This search asks which of 16 crystals that contain silicon reaches a density of 2.46 g/cm³, with a tolerance of 0.10 g/cm³. The calculations use Tersoff in LAMMPS and treat the candidates one by one.

Before calculating anything, we collect the known mean atomic mass of every candidate in a table.

| candidate | structure | mean atomic mass (u) |
|---|---|---|
| Si3Ge | P-4m2 | 39.2 |
| SiGe2 | Imma | 57.8 |
| Si11Ge | C2 | 31.8 |
| Si2Ge | Imma | 42.9 |
| SiO2 | P3_121 | 20.0 |
| Si9C | Cm | 26.5 |
| SiGe | Ama2 | 50.4 |
| SiGe | Pmna | 50.4 |
| Si4Ge | C2/m | 37.0 |
| Si2Ge | I-4m2 | 42.9 |
| SiGe | Iba2 | 50.4 |
| Si5Ge3 | P3m1 | 44.8 |
| SiGe7 | R3 | 67.1 |
| SiC | I-4m2 | 20.0 |
| SiGe13 | R3m | 69.4 |
| Si3Ge | P2_1/m | 39.2 |

Earlier work on crystals that contain silicon shows a trend that helps here, since a higher mean atomic mass tends to come with a higher density. Following this trend, we can pick the next candidate more sensibly. Our first choice is Si2Ge (I-4m2). Its density turns out to be 3.42 g/cm³. To bring the value down toward the target, we pick a crystal with a lower mean atomic mass, namely Si11Ge with 31.8 u. It yields 2.61 g/cm³. From a linear estimate based on the last two results, the target lies at a mean atomic mass of about 29.7 u. Among those left, Si9C is nearest (26.5 u) and gives 2.51 g/cm³. Since this result falls within the tolerance, we have found the crystal that matches 2.46 g/cm³, after three runs.